# Exercise: searching crystals of space group P-62m for a wanted density

Exercise: which of 14 crystals of space group P-62m has a density of 10.50 g/cm³, within 0.30 g/cm³? The density is calculated with PBEsol in VASP, one candidate at a time. We start from the mean atomic mass, which is known for all candidates:

| candidate | mean atomic mass (u) |
|---|---|
| Ti3Pt3Si2Ge | 95.3 |
| ScAgSi | 60.3 |
| VO | 33.5 |
| TaV5N6 | 43.3 |
| PdWSi | 106.1 |
| Hf3Sb2S3 | 109.4 |
| HfReSi | 130.9 |
| MnFeAs | 61.9 |
| Na5Mg | 23.2 |
| Cu2Ge | 66.6 |
| V10Si3Sn3 | 59.4 |
| Hf6CoBi2 | 172.0 |
| TiTaNbN3 | 60.6 |
| ScAgSn | 90.5 |

What do earlier results tell us? For crystals of space group P-62m, the density is mostly higher when the mean atomic mass is higher. We pick candidates with this in mind.

1. Start with V10Si3Sn3. Its density is 6.71 g/cm³.
2. The value is below the target. The next candidate should have a higher mean atomic mass. We take PdWSi, whose mean atomic mass is 106.1 u. The result is 12.48 g/cm³.
3. The last two results define a straight line. On it, the target falls at a mean atomic mass of about 90.1 u. ScAgSn comes closest, with 90.5 u, and gives 7.27 g/cm³.
4. A linear estimate from the last two results gives a mean atomic mass of about 100.2 u. Among the crystals left, Ti3Pt3Si2Ge is nearest, at 95.3 u. There we get 10.60 g/cm³.

This is the crystal sought. We found it after four runs.